Target: an effective electron mass of 0.145 mₑ, tolerance 0.020 mₑ, among 11 single layers. The calculations use optB88-vdW in CP2K and treat one candidate at a time. A prior relaxation with PBE+D3(BJ) supplies the structures used here.

Earlier calculations give the band gap of each candidate:

| candidate | band gap (eV) |
|---|---|
| GaInTeSe | 1.24 |
| Ga2TeSe | 1.22 |
| PtS2 | 1.82 |
| WMoTeSe3 | 1.37 |
| In3Se2S | 1.60 |
| CdMoTeO6 | 3.28 |
| BiSbTe2Se | 0.98 |
| WMo2Se4S2 | 1.63 |
| HfSn2Se6 | 0.34 |
| ZrHf3N4Cl4 | 2.25 |
| Bi2Sb2Te4SeS | 0.95 |

Earlier results on single layers guide the selection. Where the band gap is larger, the effective electron mass is mostly larger as well.

1. The candidate ZrHf3N4Cl4 goes first and gives 0.621 mₑ.
2. The result exceeds the target. We move to a smaller band gap and pick BiSbTe2Se (0.98 eV), which gives 0.110 mₑ.
3. That is too low, so the next candidate has a larger band gap: Ga2TeSe, at 1.22 eV. It gives 0.154 mₑ.

This is the crystal sought. The search takes three runs in all.